**Band gap of GePbB2O6 (R-3) as a function of biaxial strain in the (0001) plane**

The question is at which biaxial strain in the (0001) plane the band gap of GePbB2O6 (R-3) comes to 3.493 eV to within 0.007 eV. It is answered by calculations with PBEsol in CP2K 2026.2. No relaxation was performed at this stage. The structures had already been relaxed with PBE. Only the settings -1.5, -1, -0.5 and 0 % are available for the calculations.

An initial run at 0 % returns 3.402 eV. Since the result at the extreme setting was already too low, the search continues on the one remaining side with −0.5 %, which gives 3.459 eV. A straight line through the last two runs reaches the target at about −0.80 %. The nearest available setting is −1 %, which gives 3.498 eV. That lies within the tolerance, and no further runs are needed.